Here the question is which of 10 films that contain gallium has a surface energy of 0.85 J/m², within 0.02 J/m². To answer it, I calculate the surface energy with SevenNet-l3i5 in SevenNet, one crystal at a time.

I start from the mean nearest-neighbour distance of each candidate, known from earlier calculations:

```
candidate          crystal structure    film  mean nearest-neighbour distance (Å)
Ga2CO(11-20)                     R3m   4.9 Å                                 1.93
V4GaS8(001)                    F-43m   4.9 Å                                 2.28
GaCo2As(001)                    P2_1  14.2 Å                                 2.34
GaInO3(0001)                     R-3  18.8 Å                                 2.01
Ga2SbP(100)                   Pmn2_1   6.2 Å                                 2.42
Ga2Ge2O7(001)                   C2/c   9.3 Å                                 1.77
Al2GaAsP2(100)                  Imm2  11.7 Å                                 2.37
GaAlSb2(11-20)                   R3m   8.8 Å                                 2.66
Li4Mg2GaAu(11-20)                R3m   4.6 Å                                 2.69
Ga2InAsP2(010)                    Cm   4.0 Å                                 2.38
```

Earlier results for films that contain gallium show that those with a larger mean nearest-neighbour distance mostly have a lower surface energy. I use this to guide my choice.

1. The first candidate is GaAlSb2(11-20). Its surface energy comes out as 0.43 J/m².
2. The value falls short of the target, so I move to V4GaS8(001), whose mean nearest-neighbour distance of 2.28 Å is smaller. The calculation gives 0.27 J/m².
3. I expected V4GaS8(001) to come closer, but its result moved away from the target. The mean nearest-neighbour distance is clearly not all that counts, so I continue. To bring the value up, I go to a crystal with a smaller mean nearest-neighbour distance: Ga2Ge2O7(001) (1.77 Å). It gives 0.84 J/m².

So this is the crystal the search was after, and I stop here.